### Searching crystals that contain aluminium for a target band gap

Which of 14 crystals that contain aluminium has a band gap of 1.687 eV, within 0.100 eV? We calculate the band gap one candidate at a time with G0W0@PBE in VASP. The crystal structures used here are relaxed beforehand with PBEsol.

For each candidate we already know the mean atomic mass, as listed below.

| candidate | structure | mean atomic mass (u) |
|---|---|---|
| Al5InAs6 | Pmm2 | 58.3 |
| AlInO3 | Cm | 38.0 |
| YAl3N4 | Pm-3m | 28.2 |
| ScAl2InO6 | P-3m1 | 31.0 |
| Al3InO6 | Pm | 29.2 |
| Al3InAs3P | Cm | 56.4 |
| Li4AlGa3C4 | P-43m | 26.0 |
| AlGaIn2O6 | P-6m2 | 42.2 |
| Al4As3P | P3m1 | 45.5 |
| KAlO2 | Fd-3m | 24.5 |
| Al3Sb2P | Imm2 | 59.2 |
| AlB2As3 | I-4m2 | 45.6 |
| YAlN2 | R-3m | 36.0 |
| Al2GaBN4 | Pmm2 | 23.8 |

We choose candidates using a trend from earlier results for crystals that contain aluminium: where the mean atomic mass is higher, the band gap is mostly smaller.

For Al3Sb2P, the first candidate, we get 1.496 eV. The value falls short, and Al5InAs6 (mean atomic mass 58.3 u, which is lower) comes next, giving 1.748 eV. This crystal meets the target of 1.687 eV, so the search ends after two runs.